The volume per atom across crystals of three elements: looking for a given value

The goal is to find which of 11 crystals of three elements has a volume per atom of 22.9 Å³, within 0.5 Å³. The volume per atom is calculated with PET-MAD-S 1.6 in UPET, one candidate at a time. The table below shows the known mean atomic mass of each candidate.

| candidate | structure | mean atomic mass (u) |
|---|---|---|
| TiTaSi4 | P2_1/m | 56.86 |
| GePb3Se4 | Pm-3m | 126.26 |
| Mg3Zn2O5 | R-3m | 28.37 |
| Zr3HfC4 | I4/mmm | 62.53 |
| CaMoO4 | I4_1/a | 33.34 |
| NaAgF2 | P4/mmm | 42.21 |
| NbAlO4 | Imm2 | 30.65 |
| Pd2SiGe | Pmc2_1 | 78.39 |
| Mg2SbN3 | Cmc2_1 | 35.40 |
| Zn4CI4 | I4/mmm | 86.79 |
| Pb2IN | R-3m | 138.83 |

We use a trend to guide the search. For crystals of three elements, earlier results link a higher mean atomic mass to a larger volume per atom in most cases.

1. The first candidate is Mg3Zn2O5. Its volume per atom comes out as 9.5 Å³.
2. This is too low. The next choice is Pb2IN, which has a higher mean atomic mass of 138.83 u. Its result is 26.2 Å³.
3. A linear estimate from the last two results gives a mean atomic mass of about 117.00 u. The closest remaining candidate is GePb3Se4, at 126.26 u. Its result is 28.1 Å³.
4. The result for GePb3Se4 moved away from the target, against the rule of thumb. So the mean atomic mass is not all that counts. The search continues. Since the value is too high, the search moves to a lower mean atomic mass. The next candidate is Zn4CI4, with 86.79 u. It gives 22.8 Å³.

The target of 22.9 Å³ is met within the tolerance. The search over crystals took four runs.